### Maximum atomic spin moment across films that contain tellurium and the search for a target value

The task is to pick out, from 9 films that contain tellurium, a crystal whose maximum atomic spin moment is 2.010 μB within 0.090 μB. Each candidate is calculated in turn with PBEsol, using the unnamed plane-wave code.

The table below lists the mean nearest-neighbour distance for each candidate, taken from earlier calculations.

```
candidate            crystal structure                     film  mean nearest-neighbour distance (Å)
Mn2TeSe(11-20)                     R3m                    8.5 Å                               2.5198
FeSbTe(001)                     P2_1/c                   17.6 Å                               2.4724
Mn4P3Te(100)                         –  10 Å, Te at the surface                               2.3123
MnCoTeC(100)                    Pmn2_1                    4.4 Å                               1.9866
Cr2Te3(11-20)                      R-3                    6.8 Å                               2.6236
Mn3Cd2Te5(11-20)                   R3m                    9.0 Å                               2.6832
CrTe(11-20)                  NiAs type                    4.0 Å                               2.6648
Gd10Y5Au3Te12(001)                   –   9 Å, Gd at the surface                               2.9287
Ba2TiMnTeSe5(10-10)                  –  12 Å, Te at the surface                               2.6379
```

What helps here is that, for films that contain tellurium, earlier results show a larger mean nearest-neighbour distance mostly going with a larger maximum atomic spin moment. I picked candidates on that basis.

I started with Mn3Cd2Te5(11-20), which gave 4.293 μB. That is too high, so the next candidate has a smaller mean nearest-neighbour distance: Mn4P3Te(100), with 2.3123 Å. It gave 2.582 μB. The value is too high, so the next choice was MnCoTeC(100), whose mean nearest-neighbour distance is smaller at 1.9866 Å. It came out at 1.950 μB. Since that is close enough to 2.010 μB, this crystal is the one the search was meant to find, and the search ends after three runs.